# Locating the biaxial strain in the (110) plane at which MgZnO2 (P4/mmm) attains a target mean nearest-neighbour distance

We determine the biaxial strain in the (110) plane at which the mean nearest-neighbour distance of MgZnO2 (P4/mmm) reaches 2.110 Å to within 0.003 Å, using PET-MAD-S 1.6 calculations in UPET 0.3.1. No settings other than 0, +0.8, +1.6 and +2.4 % were included in the calculations.

At 0 %, the first run returns 2.118 Å.

The starting setting lay at the end of the available range and produced a value that was too high. Only settings on one side are thus admissible, and +0.8 %, tested next, gives 2.104 Å. Although the results for the adjacent settings 0 % and +0.8 % enclose the target of 2.110 Å, neither is sufficiently close. The search therefore ends without a match, the best result being 2.104 Å for +0.8 %. Interpolating linearly gives an estimate of roughly +0.46 %.